## Adjusting biaxial strain in the (0001) plane to reach a set strain normal to the plane for Ta3Nb2C5 (R-3m)

Calculations with PET-MAD-S 1.6 in UPET are used to find the biaxial strain in the (0001) plane at which the strain normal to the plane of Ta3Nb2C5 (R-3m) equals −0.56 % to within 0.10 %. No settings other than -1, -0.5, +0.5 and +1 % can be run.

A first run at −0.5 % gives a value of 0.55 %. Status: the value is too high. It is known that a crystal that is stretched in a plane usually gets thinner across it. Setting +1 % lies on the side this indicates, and its result is −1.08 %. A straight line through the last two runs reaches the target at about +0.52 %. The nearest available setting, +0.5 %, gives −0.53 %. That meets the target of −0.56 % within the set tolerance, so no further runs are needed.